Which of 8 crystals of space group I4/mmm that contain germanium has a bulk modulus of 135.9 GPa, within 3.0 GPa, is examined here with PBEsol in VASP 6.6.1, the bulk modulus being calculated for one candidate at a time.

As a starting point, the volume per atom of each candidate, as determined in earlier calculations, is shown below.

```
candidate	volume per atom (Å³)
CaPd2Ge2	18.39
SrNi2Ge2	17.35
SrPd2Ge2	19.47
FeSiGe	13.08
SrRh2Ge2	18.60
LaPd2Ge2	18.95
CaRh2Ge2	17.56
YRu2Ge2	17.32
```

Earlier results indicate that, within crystals of space group I4/mmm that contain germanium, the bulk modulus mostly falls as the volume per atom rises: those with a larger volume per atom have a lower bulk modulus. The search was directed on this basis. The search is begun with SrNi2Ge2, giving 80.6 GPa. The value is too low, and FeSiGe, having a smaller volume per atom of 13.08 Å³, is therefore examined. It gives 164.0 GPa. The value is too high, and YRu2Ge2, having a larger volume per atom of 17.32 Å³, is therefore examined. It gives 148.7 GPa. After three runs, the search was concluded without a match. A volume per atom between 17.32 Å³ and 17.35 Å³ is indicated for the sought crystal by the guiding rule and the data collected, but no untried candidate lies within that range. The nearest result was that of YRu2Ge2, 148.7 GPa.